The search covers 10 crystals that contain silver. Target: a net spin moment per atom of 0.96 μB, within 0.03 μB. Each run is one WC calculation in FLEUR for one candidate. Before these calculations, the structures had been relaxed with PBE.

We already know the density of states near the Fermi level of every candidate from earlier calculations. Here they are.

```
candidate,structure,DOS within 0.2 eV of the Fermi level (states/eV per atom)
Co3Ni4Ag,P2/m,1.3
LaV2AgO6,P4/mmm,0.3
LuAg2RuO4,C2/m,0.5
CoAg,CsCl type,1.3
CoAg,R-3m,1.1
MnNi4Ag3,I4/mmm,1.0
Co2CuAg,P-6m2,1.0
CoAg,P4/nmm,0.8
Nb3CoAgMo3,R3,1.2
LiNi2AgO4,P2/m,0.4
```

Earlier results for crystals that contain silver give a useful rule. A higher density of states near the Fermi level mostly comes with a larger net spin moment per atom. So the density of states near the Fermi level guides the choice. For LiNi2AgO4, the first candidate, the net spin moment per atom is 0.18 μB. Below the target. Next candidate: Nb3CoAgMo3, with a higher density of states near the Fermi level of 1.2 states/eV per atom. Result: 0.16 μB. The result for Nb3CoAgMo3 moved away from the target. This goes against the rule of thumb. So density of states near the Fermi level is not all that counts. The search goes on. Since the result is too low, we choose a crystal with a higher density of states near the Fermi level. This is Co3Ni4Ag, at 1.3 states/eV per atom. Its result is 0.96 μB. That matches the target. The search stops here.